This search goes through 10 crystals that contain zinc one at a time, calculating the effective hole mass with r2SCAN in VASP 6.6.1, until one reaches 0.60 mₑ within 0.03 mₑ.

The minimum direct gap of each candidate is already known from earlier calculations:

| candidate | structure | minimum direct gap (eV) |
|---|---|---|
| Zn2CdSnTe2Se2 | Cmm2 | 1.45 |
| MgZn4SeS4 | R3m | 2.22 |
| Zn4CdO5 | I-4m2 | 0.70 |
| ZnBeSn2As4 | I-4 | 0.79 |
| Sc4ZnCdO8 | F-43m | 3.63 |
| Zn2BeS3 | Imm2 | 3.52 |
| Zn4PbTe4Se | R3m | 1.02 |
| ZnCd2HgTe4 | P3m1 | 0.66 |
| Zn5Te4Se | Cm | 1.64 |
| Ca3ZnO4 | P-6m2 | 2.79 |

Going by earlier results for crystals that contain zinc, candidates with a larger minimum direct gap should mostly have a larger effective hole mass, so the choice is made on that basis.

The first candidate is Ca3ZnO4, with an effective hole mass of 1.99 mₑ. The result is above the target, so we moved to ZnCd2HgTe4, whose minimum direct gap is smaller at 0.66 eV. It gives 0.16 mₑ. A straight line through the last two results puts the target at a minimum direct gap of about 1.17 eV. Of those left, Zn4PbTe4Se comes nearest (1.02 eV), and it gives 0.34 mₑ. A linear estimate from the last two points suggests a minimum direct gap near 1.54 eV. The closest remaining candidate is Zn2CdSnTe2Se2, at 1.45 eV, giving 0.62 mₑ. This meets the target of 0.60 mₑ, so it is the crystal in question.